**The mean nearest-neighbour distance of crystals of two elements and a search for a target value**

There are 10 crystals of two elements to choose from, and the one wanted has a mean nearest-neighbour distance of 2.5371 Å, to within 0.0200 Å. Its mean nearest-neighbour distance is found by calculations with PET-MAD-S 1.6 in UPET, done for one candidate after another.

The mean atomic mass of each candidate is already known and is listed in the table below.

```
candidate  structure  mean atomic mass (u)
MgH2            Imma                   8.8
Zr2S       CdI2 type                  71.5
Ge5Pb3          P3m1                 123.1
Ag3Pt         I4/mmm                 129.7
WS3        ReO3 type                  70.0
Ru5Mo          P-6m2                 100.2
WMo3            Cmmm                 117.9
TaPd          P4/nmm                 143.7
LaBi2           Cmce                 185.6
TaP          WC type                 106.0
```

Among crystals of two elements, a higher mean atomic mass has mostly been found together with a larger mean nearest-neighbour distance in earlier results, so this helped decide which candidate to try next.

For the first candidate, TaPd, the calculated mean nearest-neighbour distance is 2.6993 Å.

Since the result is above the target, a crystal with a lower mean atomic mass is chosen next. This is WMo3, whose mean atomic mass is 117.9 u, and it gives 2.7368 Å.

The result for WMo3 moved away from the target, against the rule of thumb, so the mean atomic mass is not all that counts. The search goes on from here. Since the result is above the target, a crystal with a lower mean atomic mass is chosen next. This is TaP, whose mean atomic mass is 106.0 u, and it gives 2.5292 Å.

This is within the tolerance of the target, so this crystal is the one that was looked for.